Which of the crystals that contain scandium had the wanted effective hole mass

We looked among 17 crystals that contain scandium for one whose effective hole mass came to 2.1 mₑ, within 0.1 mₑ, calculating one candidate after another with PBEsol in VASP 6.6.1.

The table below shows the band gap for every candidate, taken from earlier calculations.

```
candidate          band gap (eV)
Sc5AlN6 (P-6m2)            0.676
Sc4AsN3 (Cm)               0.983
Sc3BN4 (Pm)                0.702
La2ScTaO7 (Cmmm)           2.684
ScBiN2 (C2/m)              0.321
Y2Sc2InN5 (C2/m)           0.689
ScAl7N8 (Cm)               3.933
Y3Sc2InN6 (P-3m1)          0.409
LaLuSc2O6 (R32)            3.735
ScAl2InN4 (R3m)            1.502
ScTaGe2O6 (Amm2)           2.845
ScZnAlO4 (Imma)            3.330
Sr3ScNbO7 (I4mm)           0.438
ScAl3N4 (P3m1)             3.006
Sc3SbTe5Se (Cm)            0.515
YSc4AlGaN7 (Cm)            0.313
LuYSc2Ta4O16 (C2)          3.743
```

Earlier results for crystals that contain scandium showed that those with a larger band gap mostly had a larger effective hole mass, and this guided the choice. The search began with La2ScTaO7, which gave 1.3 mₑ. Since the value was below the target, ScAl7N8 was tried next, with a larger band gap of 3.933 eV. The result was 4.0 mₑ. A linear estimate from the last two results pointed to a band gap of roughly 3.054 eV. The closest candidate left was ScAl3N4 (3.006 eV), which gave 1.3 mₑ. Fitting a straight line to the two latest results gave a band gap of about 3.281 eV. The nearest remaining candidate, ScZnAlO4 with 3.330 eV, yielded 1.1 mₑ. The result for ScZnAlO4 moved away from the target, against the rule of thumb, so the band gap was not all that counted. The search went on. With the result too low, the next pick was LuYSc2Ta4O16, whose band gap was larger at 3.743 eV. It gave 2.1 mₑ. This was the crystal in question, since its value lay within the tolerance of the target.